Exercise: find the pressure for which the lattice parameter c of CuScO2 (R-3m) equals 17.160 Å to within 0.002 Å. We use CHGNet 0.3.0, as implemented in the chgnet package. Runs are possible only at the settings 0, 1.5, 3, 4.5 and 6 GPa.

Start with a run at 4.5 GPa. This gives 17.154 Å. Physics helps here: pressure usually shortens the lattice parameters. The current value is too low. So we move to 1.5 GPa. Its result is 17.172 Å.

We draw a straight line through the last two results. It meets the target near 3.5 GPa. We run at 3 GPa, the closest setting, and get 17.161 Å. That is close enough to 17.160 Å. No further run is needed.